## Finding a given minimum direct gap among crystals of four elements

Which of 16 crystals of four elements has a minimum direct gap of 3.63 eV, within 0.05 eV? I calculated the minimum direct gap for one candidate at a time, using optB88-vdW in SIESTA. The structures used here were relaxed beforehand with PBE+D3(BJ). Below is the mean atomic mass of each candidate, which is already known.

| candidate | structure | mean atomic mass (u) |
|---|---|---|
| GaInSeS | P3m1 | 73.89 |
| BiSbTe2Se | Cm | 132.98 |
| W2Mo2Se5S3 | P3m1 | 87.55 |
| W3MoSe2S6 | Cm | 83.15 |
| InBiTeSe2 | R3m | 121.87 |
| Cu2WSe2S2 | Cmm2 | 76.14 |
| Bi3SbTe5Se | Cm | 146.57 |
| GaInTeSe | P3m1 | 97.78 |
| HfZnAl2O6 | P-3m1 | 39.38 |
| GaSb3Te3Se3 | P3m1 | 105.47 |
| GaInSeS | R3m | 73.89 |
| ZrSn4Se2S8 | P3m1 | 65.37 |
| Al2AsPO8 | P222 | 23.99 |
| W2Mo2Te3Se5 | P3m1 | 111.44 |
| W3MoSeS7 | P3m1 | 79.24 |
| Bi2TeSeS | R3m | 131.32 |

The choice of candidates rests on earlier results for crystals of four elements: those with a higher mean atomic mass mostly have a smaller minimum direct gap.

1. Cu2WSe2S2 comes first. The calculation gives 1.51 eV.
2. Too low. I moved to a lower mean atomic mass with Al2AsPO8 (23.99 u), which gives 3.61 eV.

That meets the target of 3.63 eV, and the search stops after two runs.